Calculations with VASP, using AM05, are performed candidate by candidate in order to find which of 8 crystals of three elements has a band gap of 3.89 eV, within 0.20 eV. The following table lists the known mean atomic mass of all candidates.

```
candidate	structure	mean atomic mass (u)
Ga3P2N	Imm2	47.52
TiGeO4	I-4m2	30.75
Li2MgHg	P4/mmm	59.69
AlGaO3	R3c	28.94
SiGeO4	P2_1	27.45
BaMgSi3	I-4m2	49.18
Y3Zn2Au	P4/mmm	99.07
Ti3Co4Cu	R-3m	55.36
```

Among crystals of three elements, a higher mean atomic mass has generally gone together with a smaller band gap in earlier results. The search makes use of this.

1. We begin with Ti3Co4Cu, which gives 0.00 eV.
2. The next candidate, SiGeO4, has a lower mean atomic mass, namely 27.45 u, since the last result was too low. Its value is 3.94 eV.

This crystal therefore meets the requirement, and the search is complete.